Adjustment of strain along [0001] under uniaxial stress for a prescribed volume per atom of NaInO2 (R-3m)

Sought: the strain along [0001] under uniaxial stress that gives NaInO2 (R-3m) a volume per atom of 12.86 Å³, within 0.01 Å³. All runs were made with PET-OMat-S in UPET. No settings other than -0.5, 0, +0.5 and +1 % were considered in the calculations.

First, a run at 0 % is performed, giving 12.91 Å³.

The next run used -0.5 %, which gave 12.86 Å³. This setting was chosen on the side indicated by physics, since stretching a crystal usually gives it more volume and the preceding value was too high. The deviation from the target is within the tolerance. The search was therefore closed.